Here the question is at which strain along [110] under uniaxial stress the minimum optical phonon frequency of Ti3AlN (Pm-3m) comes to 143.40 cm⁻¹ (within 1.00 cm⁻¹). Calculations with SevenNet-l3i5 in SevenNet provide the answer. Runs are available at 0, +1, +2 and +3 % and at no other settings.

A first run at +2 % returns 156.41 cm⁻¹. This is too high. We needed a second point to see which direction helps and chose +3 %, which gives 143.79 cm⁻¹. That result lies within the tolerance, and no further runs were needed. The search took two runs in total.